Finding the thickness of a hydrogen-capped film with (111) faces that gives Si (diamond) a target electron affinity

We want the electron affinity of Si (diamond) to come to 3.776 eV, give or take 0.020 eV, and we look for the thickness of a hydrogen-capped film with (111) faces that does this. Each run is a PBE calculation in GPAW 26.7.0. We can only run the calculation at the following settings: 6.3, 9.4, 12.5 and 15.7 Å.

The first run, at 15.7 Å, gives 3.831 eV. The first run used a setting at one end of the range, and its value came out too high. That leaves only settings on one side, so the next run uses 12.5 Å, which gives 3.776 eV. This matches the target of 3.776 eV within the tolerance, so the search stops after two runs.